At which biaxial strain in its plane does the maximum zone-centre phonon frequency without LO shift of WS2 (single layer) come to 429 cm⁻¹ within 1 cm⁻¹? This was determined from a series of PBE calculations performed with SIESTA. Runs are available at -2, -1, 0, +1 and +2 % and at no other settings.

The first run, at 0 %, gives 424 cm⁻¹.

The value falls short of the target. To establish the direction of change, we ran a second calculation at -1 %, which yields 429 cm⁻¹. As this falls within the tolerance, the search stops, having taken two runs in total.